The aim is to identify, among 11 crystals of three elements, a crystal with an elastic constant C33 within 4.0 GPa of 125.7 GPa. The elastic constant C33 is obtained with PBEsol+D3 in SIESTA for a single candidate at a time.

Listed below is the volume per atom of each candidate, as found in earlier calculations.

| candidate | structure | volume per atom (Å³) |
|---|---|---|
| Mg4TeS3 | P3m1 | 24.8 |
| Cd4TeS3 | P3m1 | 25.9 |
| Zn3Te2Se | P3m1 | 26.1 |
| Zn4TeS3 | P3m1 | 20.6 |
| Ca2AsBr | R-3m | 26.5 |
| Mg3H4O5 | P-3m1 | 7.9 |
| GaAlSb2 | P3m1 | 28.9 |
| NaAgF2 | R-3m | 13.3 |
| Li4NF | I4_1/a | 9.5 |
| ZnGeBr6 | R3 | 26.6 |
| Ga2TeSe | P-6m2 | 27.1 |

Earlier results for crystals of three elements show that those with a larger volume per atom mostly have a lower elastic constant C33. This guides the choice of candidates.

Starting with ZnGeBr6, one obtains an elastic constant C33 of 32.6 GPa.

This is too low, so a crystal with a smaller volume per atom is taken next: Li4NF, whose volume per atom is 9.5 Å³. It gives 127.3 GPa.

The search thus ends with this crystal, whose value matches the target of 125.7 GPa within the tolerance.